Among 11 crystals of space group Pc that contain sulfur, an effective hole mass of 0.66 mₑ, within 0.02 mₑ, is sought. Each candidate is calculated in turn with r2SCAN in VASP.

Earlier calculations give the band gap for each candidate, as follows.

```
candidate     band gap (eV)
Cd2Pb2TeSe2S          0.791
Li2MnSnS4             1.851
HfTiS4                0.592
ZnCd2HgS4             1.109
Ga2Cu2Te3S            0.371
Li2MgSnS4             3.085
HfSnS4                0.700
Li2MgSnSe2S2          2.663
ZnAg2SiSO3            1.250
Li2ZnSnS4             2.766
Li2MgSnSe3S           2.505
```

The choice is guided by earlier results for crystals of space group Pc that contain sulfur: a larger band gap usually comes with a larger effective hole mass. The first candidate is Li2MnSnS4, with an effective hole mass of 0.92 mₑ. This is too high, so the next candidate has a smaller band gap: ZnAg2SiSO3, with 1.250 eV. It gives 2.20 mₑ. The result for ZnAg2SiSO3 moved away from the target, against the rule of thumb, so band gap is not all that counts. To bring the value down, the next candidate has a smaller band gap: Ga2Cu2Te3S (0.371 eV). The result is 0.21 mₑ. Following a linear estimate, the target should lie at a band gap of about 0.570 eV. No remaining crystal is closer to this than HfTiS4, at 0.592 eV. Its result is 0.42 mₑ. The last two results, joined by a straight line, suggest a band gap of about 0.845 eV. The nearest candidate still available is Cd2Pb2TeSe2S at 0.791 eV. It gives 0.66 mₑ. That is close enough to the target, and this crystal is the one looked for.